Search over the biaxial strain in the (100) plane for a target volume per atom in Nb2CN (Pm)

For Nb2CN (Pm), the biaxial strain in the (100) plane required for a volume per atom of 10.67 Å³ within 0.02 Å³ is located by successive r2SCAN runs in the unnamed plane-wave code. Calculations are available only at the following settings: -3, -2, -1 and 0 %.

The search starts at 0 %, giving 11.06 Å³. The current value is too high. Since stretching a crystal usually gives it more volume, the next run uses -1 % and gives 10.92 Å³.

From a straight line through the last two runs, the target lies at about -2.8 %. The run at -3 %, the closest available setting, gives 10.66 Å³. Result: -3 %, giving 10.66 Å³ (target 10.67 Å³). Total: three runs.